Finding a crystal with a required ionisation energy among films that contain aluminium

This section shows how to search a set of 12 films that contain aluminium for an ionisation energy of 6.07 eV, within 0.04 eV. The ionisation energy of each candidate is calculated in turn with PBE in the unnamed code. The following table gives the band gap for every candidate. These values were obtained in earlier calculations.

```
candidate,crystal structure,film,band gap (eV)
Al2Ga3P5(11-20),R3m,5.8 Å,0.56
Al4GaAs4P(11-20),R3m,6.0 Å,0.39
TaAlN2O(010),Cc,6.1 Å,1.26
Al2GaIn2P5(11-20),R3m,6.0 Å,0.68
AlGa2As2P(11-20),P3m1,6.0 Å,0.42
AlN(110),zinc blende,18.6 Å,2.74
ScAlIn2N4(010),Cm,3.4 Å,1.63
ZnAlInO4(11-20),R3m,8.2 Å,1.65
AlP(110),zinc blende,11.6 Å,1.28
AlInO3(11-20),R3m,6.6 Å,1.57
Al5InN6(10-10),P31m,14.4 Å,2.44
AlInCu2O4(11-20),P-3m1,6.2 Å,0.48
```

For films that contain aluminium, earlier results suggest a simple rule: where the band gap is larger, the ionisation energy is mostly higher as well. We let this rule guide the search.

To begin with, we calculate AlGa2As2P(11-20) and find an ionisation energy of 5.26 eV. We are below the target, so we look for a larger band gap. The choice falls on ZnAlInO4(11-20), with 1.65 eV, which gives 6.05 eV. Since the value lies within the tolerance, this is the crystal we set out to find. In total the search required two runs.